The biaxial strain in the (001) plane at which the volume per atom of PbS (rock salt) comes to 27.956 Å³, within 0.050 Å³, is sought. Calculations were performed with MACE-MPA-0 in MACE. No settings other than 0, +0.75, +1.5 and +2.25 % were considered in the calculations.

The value obtained in the first run, at 0 %, is 27.257 Å³.

The next run used +1.5 %, which gave 27.944 Å³. This setting was chosen on the side indicated by physics, since stretching a crystal usually gives it more volume and the preceding value was too low.

The deviation from the target is within the tolerance. The search was therefore closed.